The target was a uniaxial stress of 3.0 GPa, within 0.3 GPa, for TiAl2 (Cmmm), to be reached by choosing the strain along [010] under uniaxial stress. The calculations were done with PET-OMAD-S in UPET 0.3.1. The settings open to the runs were limited to -2, -1, +1 and +2 %.

At −1 %, the first result was −1.5 GPa.

The last value was too low. The next setting, +2 %, was taken from the side indicated by the fact that more stretching needs more tensile stress, and the run gave 3.1 GPa.

That value was close enough to 3.0 GPa, and the search stopped there, having taken two runs.

Exactly 3.0 GPa would have been reached at about +1.93 %, interpolating between the runs.